The task was to find the share of Te replaced by Se that brought the volume per atom of CdTe (zinc blende) to 33.42 Å³, within 0.30 Å³. Each run was a PBE+D3(BJ) calculation done in CP2K 2026.2. We could only run calculations at 0, 25, 50, 75 and 100 %, so we limited the search to these settings.

We started at 0 % and got 35.17 Å³. We had started at one end of the range, and the result there was already too high. Because no setting lay further out on that side, the search could only continue in the other direction. The next run used 25 % and returned 33.54 Å³. Since this was close enough to the target of 33.42 Å³, no further runs were needed.